Among 13 crystals of space group R3m that contain carbon, I searched for one whose elastic constant C13 is 110.16 GPa to within 7.00 GPa. Each candidate was calculated separately with SevenNet-l3i5 in SevenNet 0.13.0. From earlier calculations I already have the formation energy for every candidate, as shown in the following table.

| candidate | formation energy (eV/atom) |
|---|---|
| NbWSiC | -0.275 |
| ZrNbSiC | -0.707 |
| Li2Sn2C3 | 0.782 |
| TaVSiC | -0.532 |
| SiGePbC | 0.289 |
| TiWCN | -0.668 |
| HfVCN | -1.079 |
| HfTaSiC | -0.701 |
| ZrVC | -0.485 |
| Ta5AlSiC3 | -0.590 |
| Si4PbC5 | 0.226 |
| NbSiC2 | 0.055 |
| CrMoSiC | -0.159 |

Earlier results for crystals of space group R3m that contain carbon show that those with a higher formation energy mostly have a lower elastic constant C13. I use this to guide the choice.

I started with CrMoSiC and obtained 170.35 GPa. To bring the value down, I picked SiGePbC, with a higher formation energy (0.289 eV/atom), and got 34.43 GPa. A straight line through the last two results puts the target at a formation energy of about 0.039 eV/atom. Of the remaining candidates, NbSiC2 comes nearest (0.055 eV/atom), and it gave 124.44 GPa. By a linear estimate from the last two results, the target corresponds to a formation energy near 0.092 eV/atom. The closest candidate left is Si4PbC5, at 0.226 eV/atom. It gave 106.81 GPa. That matches the target of 110.16 GPa within the tolerance, so this is the crystal I was after.